Which of 14 copper-doped crystals has a substitution energy of 1.850 eV, within 0.100 eV? The substitution energy is calculated with SevenNet-0 in SevenNet, one candidate at a time. Earlier calculations give the distance to the site's neighbours of each candidate, listed in the table below.

| candidate | crystal structure | defect | mean distance to neighbours (Å) |
|---|---|---|---|
| AlInCdO4 | Imma | Cu-doped, cell of 28 atoms | 2.18 |
| MgZn2O3 | P3m1 | Cu-doped, cell of 24 atoms | 2.01 |
| Sn3PbTe4 | Cmmm | Cu-doped, cell of 32 atoms | 3.05 |
| FeCo3B2 | Fmm2 | Cu-doped, cell of 36 atoms | 2.52 |
| Mg3ZnO4 | P2/m | Cu-doped, cell of 32 atoms | 2.16 |
| Pd | fcc | Cu-doped, cell of 27 atoms | 2.77 |
| WSiGe | I4mm | Cu-doped, cell of 27 atoms | 2.71 |
| Hf2NiPtGe2 | P-4m2 | Cu-doped, cell of 24 atoms | 2.57 |
| Al4Ni3Pt | P4/mmm | Cu-doped, cell of 32 atoms | 2.56 |
| CaMgNi4 | F-43m | Cu-doped, cell of 24 atoms | 2.50 |
| Al4NiRu | R-3m | Cu-doped, cell of 24 atoms | 2.57 |
| ZnCdTeSe | R3m | Cu-doped, cell of 28 atoms | 2.51 |
| MgGeN2 | Pna2_1 | Cu-doped, cell of 32 atoms | 2.09 |
| MgCdSeS | P3m1 | Cu-doped, cell of 36 atoms | 2.43 |

To pick the next candidate, we use a trend seen in earlier results for copper-doped crystals: a larger distance to the site's neighbours mostly comes with a lower substitution energy.

1. The first candidate is Cu-doped MgZn2O3, with a substitution energy of 2.381 eV.
2. Too high. A larger distance to the site's neighbours is needed, so Cu-doped Mg3ZnO4 (2.16 Å) is next, giving 1.840 eV.

At 1.840 eV, Cu-doped Mg3ZnO4 meets the target, and the search ends after two runs.